We search 10 crystals of three elements for one with an effective electron mass of 0.493 mₑ, within 0.020 mₑ, computing candidates one by one with PBEsol in FLEUR. All crystal structures used here come from an earlier relaxation with LDA. Known values of the band gap, taken from earlier calculations, are given for all candidates in the table.

```
candidate         structure  band gap (eV)
Ca4SiBr4              P-43m          0.539
LaAgO2                 R-3m          1.712
AlAuO2                 R-3m          0.719
CsPbBr3    cubic perovskite          1.235
CsCaH3     cubic perovskite          2.806
BaTiO3                  R3m          2.153
KLaO2                  R-3m          3.665
HfGeO4                I-4m2          3.261
InAlN2                 P3m1          1.030
ScInN2                 R-3m          1.846
```

Earlier results for crystals of three elements show that those with a larger band gap mostly have a larger effective electron mass. This guides the choice of candidates.

We start with CsCaH3, which gives 0.423 mₑ.

Since the result falls short, the next pick has a larger band gap: HfGeO4 at 3.261 eV, yielding 0.505 mₑ.

With this result, the crystal that was looked for is found after two runs.